I looked for the share of Zn replaced by Cd at which BaZnSeO (Pm) has a lattice parameter c of 14.09 Å, allowing 0.04 Å either way, and used PBE in the unnamed plane-wave code for every run. The settings are limited to 0, 25, 50, 75 and 100 %, so any run has to use one of them.

At 50 %, the first run gave 13.91 Å.
The value is too low, and one run alone does not show the direction. A second run at 0 % gave 13.37 Å.
A straight line through the last two runs reaches the target at about 67 %. The nearest setting available is 75 %, and it gave 14.07 Å.
Since this lies within the tolerance, no further runs were needed. The search took three runs in total.